The task is to find the biaxial strain in the (10-10) plane at which MoP (WC type) has an in-plane stress of -5.248 GPa, within 0.900 GPa. I use PBE in CP2K for the calculations. I can only run the calculations at -2, -1, +1 and +2 %, so the answer must be picked from these settings.

The first calculation is at +1 %. It gives 4.425 GPa. The current result is too high. I use the fact that more stretching needs more tensile stress to choose the side, and run -2 %. The result is -9.597 GPa. According to a linear estimate from the last two runs, about -1.1 % should hit the target. The nearest available choice is -1 %. It yields -4.690 GPa. That is close enough to -5.248 GPa, and the search ends.